### A hunt through crystals of space group P4/mmm for a given mean nearest-neighbour distance

Which of 13 crystals of space group P4/mmm has a mean nearest-neighbour distance of 2.48 Å, within 0.02 Å? We calculate the mean nearest-neighbour distance for one candidate at a time, with PBEsol in VASP 6.6.1.

For each candidate, the table shows its known mean atomic mass.

<table>
<tr><th>candidate</th><th>mean atomic mass (u)</th></tr>
<tr><td>NbAlRh2</td><td>81</td></tr>
<tr><td>KLaNb2O6</td><td>46</td></tr>
<tr><td>HfTaPb2O6</td><td>87</td></tr>
<tr><td>Ca2FeCuO4</td><td>33</td></tr>
<tr><td>ZrHfRu4Si4</td><td>79</td></tr>
<tr><td>Nd2Ti2SeO5</td><td>54</td></tr>
<tr><td>NaZr2BiO6</td><td>51</td></tr>
<tr><td>SnPbSeO2</td><td>87</td></tr>
<tr><td>BaGeSO2</td><td>55</td></tr>
<tr><td>Ti3In</td><td>65</td></tr>
<tr><td>Ni4PtSi5</td><td>57</td></tr>
<tr><td>Rb2Sn2O5</td><td>54</td></tr>
<tr><td>Zn3Ni2Cu</td><td>63</td></tr>
</table>

For crystals of space group P4/mmm, earlier results point one way. When the mean atomic mass is higher, the mean nearest-neighbour distance is mostly larger too. That helps decide which candidate to try.

1. For Nd2Ti2SeO5, the first candidate, the mean nearest-neighbour distance is 2.16 Å.
2. Too low. ZrHfRu4Si4 has a higher mean atomic mass, namely 79 u, so it comes next. It gives 2.48 Å.

The answer is ZrHfRu4Si4. Its result, 2.48 Å, meets the target after two runs.